We want the biaxial strain in the (110) plane at which TaNbC2 (P4/mmm) has a Fermi velocity of 8.71 ×10⁵ m/s, give or take 0.02 ×10⁵ m/s, and find it with PBEsol in GPAW. The runs are restricted to -1, 0, +1 and +2 %. No other settings can be used.

The first run, at 0 %, gives 8.66 ×10⁵ m/s. The value is too low, but one run alone does not tell us which way to move. A second run at +1 % gives 8.54 ×10⁵ m/s. The last step went the wrong way, so the next run is at -1 %, on the other side. It gives 8.71 ×10⁵ m/s. That is close enough to the target of 8.71 ×10⁵ m/s, and the search stops after three runs.